For AlB3N4 (Imm2), the pressure is changed until the effective electron mass comes to 0.63 mₑ, within 0.01 mₑ. Method: revPBE+D3(BJ). Program: SIESTA 5.4.2. Structures were relaxed with PBE+D3(BJ) before these calculations. Runs are available only at 0, 0.5, 1, 1.5 and 2 GPa.

Run 1 at 0 GPa gives 0.67 mₑ. The first run used the setting at the end of the range, and its value was too high. Only settings on one side remain. The next run uses 1 GPa and gives 0.60 mₑ.

By a straight line through the last two results, the target lies near 0.57 GPa. So the next run is at 0.5 GPa. It gives 0.63 mₑ. This is within the tolerance. The search ends.